The band gap of VCoSi (half-Heusler) is to reach 0.69 eV, within 0.01 eV, by choice of the share of Si replaced by Ge. Runs use WC in GPAW. Structures were relaxed beforehand with PBEsol. Runs are possible only at the following settings: 0, 25, 50, 75 and 100 %.

First run at 0 %: 0.55 eV. Run one, at the limit of the range, gave too low a value, which leaves the settings on one side. Of these, 25 % is next and yields 0.56 eV. Going further, to 50 %, gives 0.58 eV. The change was in the right direction but insufficient, so 75 % is next: 0.62 eV. The step moved toward the target but fell short. At 100 % the result is 0.69 eV. The result is within the tolerance, and the search stops.